This section locates the biaxial strain in the (10-10) plane at which the calculated minimum direct gap of SiC (P3m1) equals 4.162 eV, within 0.006 eV. All runs use GLLB-SC in GPAW. The crystal structures were relaxed beforehand with r2SCAN. The accessible settings are restricted to 0, +0.5, +1 and +1.5 %.

A first calculation at 0 % returns 4.197 eV. The first run used a setting at one end of the available range and gave a value above the target, so only settings on one side remain. The next run, at +1 %, gives 4.121 eV.

Drawing a straight line through the last two results points to about +0.46 %. The run at +0.5 %, closest to this, gives 4.160 eV. This value falls inside the tolerance, which concludes the search.